This section identifies which of 11 crystals that contain cobalt reaches a net spin moment per atom of 0.92 μB to within 0.07 μB. Each candidate is calculated in turn with TPSS in VASP. The geometries entering these calculations had been relaxed with PBEsol.

The following table lists the density of states near the Fermi level of the candidates, taken from earlier calculations.

\begin{tabular}{lr}
\hline
candidate & DOS within 0.2 eV of the Fermi level (states/eV per atom) \\
\hline
Fe2CoPt (Pmmm) & 1.0 \\
FeCo3 (Pmm2) & 1.1 \\
CoNi2Ru (P-6m2) & 1.3 \\
CoAg (WC type) & 0.7 \\
Fe2Co2Ni (R3m) & 0.9 \\
MnCoNiPt (Pmm2) & 0.9 \\
Mg2Co3O5 (I-4m2) & 0.4 \\
Fe2CoNi (Pmmm) & 0.9 \\
Co2Ni2SiGe (P3m1) & 0.7 \\
MnAl5Co2PtIr (Pm) & 0.4 \\
CoRuBi2O6 (C2/m) & 0.3 \\
\hline
\end{tabular}

The choice of candidates follows a trend from earlier results for crystals that contain cobalt: a higher density of states near the Fermi level mostly comes with a larger net spin moment per atom. As the first candidate, MnCoNiPt has a net spin moment per atom of 1.54 μB. To lower the result, we select CoAg, with a lower density of states near the Fermi level of 0.7 states/eV per atom. Its value is 0.89 μB. The search is thus complete after two runs, with this crystal as the result.